The aim is to find which of 13 crystals that contain tantalum has an effective hole mass of 1.013 mₑ, within 0.060 mₑ. The effective hole mass is calculated with r2SCAN in VASP, one candidate at a time. The table below gives the band gap of each candidate, taken from earlier calculations.

```
candidate,structure,band gap (eV)
LiTaO3,R-3c,3.74
TaPbNO2,P4/mmm,0.72
TaAlPb2O6,Pmm2,1.89
ScTaO4,C2/m,4.10
NaLiTaNbSe6,Amm2,1.04
NaTaO2,P6_3/mmc,1.84
KTaO3,Fd-3m,3.86
Na3Ta2NbB2O12,Amm2,2.84
TaBi2SbO8,P2/c,2.94
K6TaNbSe8,R3,2.18
Ta2Zn4O9,P-3c1,3.51
LaY5Ta2O14,C2/m,4.04
LuTaO4,Immm,3.49
```

Earlier results for crystals that contain tantalum show that those with a larger band gap mostly have a larger effective hole mass. This trend guides the choice of the next candidate. For KTaO3, the first candidate, the result is 1.363 mₑ. To bring the value down toward the target, we move to a smaller band gap with Ta2Zn4O9, whose band gap is 3.51 eV. Its result is 1.481 mₑ. The result for Ta2Zn4O9 moved away from the target, contrary to the rule of thumb, so the band gap is evidently not all that counts. The search continues. As the result exceeds the target, we turn to a crystal with a smaller band gap, namely LuTaO4 (3.49 eV), which yields 0.992 mₑ. The result falls within the tolerance, so this crystal is the one sought, found after three runs.